Calculations with evGW0@r2SCAN in VASP 6.6.1 are used to determine the biaxial strain in the (001) plane at which the minimum direct gap of CuInS2 (I-42d) equals 0.424 eV, within a tolerance of 0.005 eV. The calculations use structures that had previously been relaxed with HSE06. Calculations can be carried out only at the following settings: 0, +1, +2 and +3 %.

At 0 %, the calculation yields 0.518 eV. An initial value above the target, obtained at the limit of the range, left settings on only one side to try. Next was +1 %: 0.481 eV. According to a straight line through the last two points, the target lies at roughly +2.5 %. At +3 %, the nearest available setting, the value is 0.422 eV. Since this is within the tolerance, the search is complete.